At which share of Ga replaced by Al does the lattice parameter a of Ga2SbAs (P3m1) come to 4.1540 Å, within 0.0010 Å? This is determined from PBEsol calculations carried out in VASP 6.6.1. Runs can be performed at 0, 12.5, 50, 75 and 100 % and at no other settings.

Starting at 100 %, the calculation returns 4.1767 Å.

The search began at an extreme of the available settings. The value obtained there was too high, which leaves only settings on one side. Of these, 75 % is taken next and gives 4.1716 Å.

Since the last step moved towards the target without reaching it, the setting is advanced further, to 12.5 %, where the value is 4.1583 Å.

The change was in the right direction but insufficient, so the next run is made further on, at 0 %. It yields 4.1535 Å.

This value meets the target of 4.1540 Å within the tolerance, and no further run is needed.

The setting at which the value would be exactly 4.1540 Å is estimated by interpolation as about 1.3 %.